Question: at which share of Al replaced by In does the band gap of AlN (zinc blende) reach 1.3 eV, within 0.2 eV? Calculations with N12 in VASP answer it. The accessible settings are limited to 0, 25, 50, 75 and 100 %.

A first run at 0 % yields 3.2 eV.

An extreme setting was tried first, and its value is too high. The search therefore moves to the remaining side, starting with 50 %, which yields 1.3 eV. This matches the target of 1.3 eV within the tolerance, so the search ends after two runs.